We want a crystal with a maximum gap near the Fermi level of 2.89 eV, within 0.06 eV, from a list of 10 gold-doped crystals. Method: PBEsol, program: unnamed code, one candidate per run.

Each candidate's distance to the site's neighbours is known from previous calculations and listed below.

| candidate | crystal structure | defect | mean distance to neighbours (Å) |
|---|---|---|---|
| MgCdSiSnO6 | R3 | Au-doped, cell of 40 atoms | 2.3103 |
| Cu2ZnSnSe4 | I-42m | Au-doped, cell of 32 atoms | 2.5490 |
| Ag2SiTe3 | Cmc2_1 | Au-doped, cell of 36 atoms | 2.7122 |
| LiTaO3 | R3c | Au-doped, cell of 70 atoms | 1.9930 |
| ZnCu2SiSe4 | I-4 | Au-doped, cell of 32 atoms | 2.5298 |
| MgTiGeO5 | Amm2 | Au-doped, cell of 48 atoms | 2.2971 |
| Mg2Zn4Te3S3 | Cm | Au-doped, cell of 36 atoms | 2.6769 |
| SiO2 | rutile | Au-doped, cell of 48 atoms | 1.9922 |
| ZnO | wurtzite | Au-doped, cell of 36 atoms | 2.2361 |
| CdAs2 | I4_122 | Au-doped, cell of 24 atoms | 2.6530 |

Among gold-doped crystals, a larger distance to the site's neighbours mostly goes with a smaller maximum gap near the Fermi level in earlier results. We use that to guide the choice.

Run 1 is Au-doped Cu2ZnSnSe4, and the maximum gap near the Fermi level comes out as 0.22 eV. That falls short. Trying a smaller distance to the site's neighbours with Au-doped SiO2 (1.9922 Å) gives 2.87 eV. So this crystal is the one the search was after. Done after two runs.